Looking through crystals that contain tin for the right effective hole mass

The search ran over 13 crystals that contain tin, looking for an effective hole mass of 0.81 mₑ within 0.03 mₑ. Candidates were calculated one after another with r2SCAN in GPAW 26.7.0. The geometries came from an earlier relaxation with rev-vdW-DF2.

Earlier calculations had already given us the band gap of all the candidates. They are listed here.

```
candidate,structure,band gap (eV)
Zn2SnTe3,P3m1,0.61
Sn4SeS3,Pm,0.85
Ge5Sn3Se5S3,Pm,0.85
Sn2Pb2Se3S,Pm,0.65
SnPbBr4,P2/m,2.32
SnPbSeS,Pm,1.07
GeSnSeS,Pm,0.82
Sn2SeS,Pmc2_1,0.76
SnPbI4,P2/m,2.25
Sn4Te2SeS,Pm,0.50
SnSe,Cmcm,0.37
GeSnO2,Cmc2_1,1.81
SnPbCl4,P2/m,2.52
```

Among crystals that contain tin, earlier results showed a larger band gap mostly going with a larger effective hole mass, and that guided which candidate we picked.

We started with SnPbBr4, which gave 0.98 mₑ.

Since the result was above the target, we moved to a smaller band gap and took SnPbI4 (2.25 eV), which gave 0.81 mₑ.

That result met the target, and we were done after two runs.